## Selecting from crystals that contain manganese by band gap

Which of 11 crystals that contain manganese has a band gap of 2.338 eV, within 0.100 eV? We calculate the band gap for one candidate at a time, with PBEsol+U in SIESTA. The crystal structures come from an earlier relaxation with PBEsol.

The mean atomic mass of every candidate is already known. The table lists it.

| candidate | structure | mean atomic mass (u) |
|---|---|---|
| CaMnO3 | R-3 | 28.60 |
| LiMnPO4 | Pnma | 22.41 |
| BaSrMnWO6 | F-43m | 55.97 |
| MnGa2O4 | spinel | 36.91 |
| MnAl2O4 | spinel | 24.70 |
| Ba2MnHgO4 | P4/mmm | 74.27 |
| MgMnO3 | R-3 | 25.45 |
| MnNiO3 | R3 | 32.33 |
| NaMnO2 | P-1 | 27.48 |
| Li2MnF5 | C2/c | 20.48 |
| Li2Mn3CoO8 | R3m | 26.12 |

For crystals that contain manganese, earlier results link the two properties: when the mean atomic mass is higher, the band gap is mostly smaller. We choose candidates with this in mind.

First we calculate LiMnPO4. We get 3.323 eV. This is too high. So we pick a crystal with a higher mean atomic mass: MnNiO3, with 32.33 u. It gives 1.660 eV. The linear estimate gives a mean atomic mass of about 28.29 u. Of the crystals left, CaMnO3 lies nearest, at 28.60 u. We get 2.373 eV. That matches the target of 2.338 eV, and we stop here after three runs.